### A target minimum direct gap among crystals that contain lead

There are 10 crystals that contain lead to choose from. We look for one with a minimum direct gap of 0.981 eV, within 0.200 eV, calculating one candidate at a time with GLLB-SC in GPAW. A separate relaxation with PBEsol supplied the crystal structures. We know the mean atomic mass of all candidates beforehand. It is given in the table.

```
candidate           mean atomic mass (u)
SnPb3Te2Se2 (C2/m)                144.18
NbAlPb2O6 (P4/mmm)                 63.03
LiPb2BiO6 (R3)                     72.63
Cd3PbTe2Se2 (Cm)                  119.70
TiSnPb2O6 (P4mm)                   67.70
BaZrHfPbO6 (Pmmm)                  71.02
Ba2PbO4 (I4/mmm)                   77.98
HgPb4SeS4 (Cm)                    123.66
CaZr2PbO6 (P4/mmm)                 52.57
Zn3PbTe2Se2 (Cm)                  102.06
```

Among crystals that contain lead, a higher mean atomic mass has in earlier results mostly gone together with a smaller minimum direct gap. The search draws on this tendency.

We begin with BaZrHfPbO6, which gives 6.144 eV.

The next candidate, HgPb4SeS4, has a higher mean atomic mass of 123.66 u, since the last result was too high. It gives 1.606 eV.

The result exceeds the target. We therefore turn to SnPb3Te2Se2, whose mean atomic mass of 144.18 u is higher. Its value is 0.642 eV.

After three runs, the search has not found the wanted crystal. The results and the guiding rule place its mean atomic mass between 123.66 u and 144.18 u, with 0.981 eV as the aim. No untried candidate falls in this interval. The nearest value came from SnPb3Te2Se2, with 0.642 eV.